At which biaxial strain in the (001) plane would the volume per atom of TaNbCN (P4/mmm) come to 10.76 Å³, within 0.03 Å³? This was determined by MACE-MPA-0 calculations in MACE 0.3.16. The workflow allowed runs at -2.4, -1.2, 0, +1.2 and +2.4 % and at no other settings.

A first calculation was made at 0 %. The result was 11.07 Å³.

Because stretching a crystal usually gives it more volume, a result that was too high indicated which side to search next. The workflow ran -2.4 % and obtained 10.77 Å³.

With the result within the tolerance around the target of 10.76 Å³, the search was complete after two runs.